Task: find the pressure at which As3Se2S (P-3m1) has a mean nearest-neighbour distance of 2.653 Å, give or take 0.007 Å. Each run uses PBEsol in Quantum ESPRESSO 7.5. The available settings are 0, 5, 10, 15 and 20 GPa. No others can be run.

To begin, we take 0 GPa. This yields 2.700 Å. So far the value is too high. Since pressure usually brings the atoms closer together, the search moves to 5 GPa. The result is 2.655 Å. This is within the tolerance, so the search ends.